Reaching a target mean nearest-neighbour distance in Al2PN (P3m1) by adjusting the biaxial strain in the (10-10) plane

The question is at which biaxial strain in the (10-10) plane the mean nearest-neighbour distance of Al2PN (P3m1) reaches 2.0192 Å, within 0.0010 Å. Calculations with LDA in SIESTA 5.4.2 are used to answer it. Calculations are available only at -1.2, 0, +1.2 and +2.4 %.

At 0 %, the first calculation gives 2.0140 Å. The value so far is too low. It is known that stretching a crystal usually moves its atoms apart. The next run therefore uses +2.4 %, which gives 2.0265 Å. A linear estimate from the last two results points to about +1.0 %. The closest setting that can be used is +1.2 %. It yields 2.0197 Å. This meets the target of 2.0192 Å within the tolerance. Three runs were needed in total.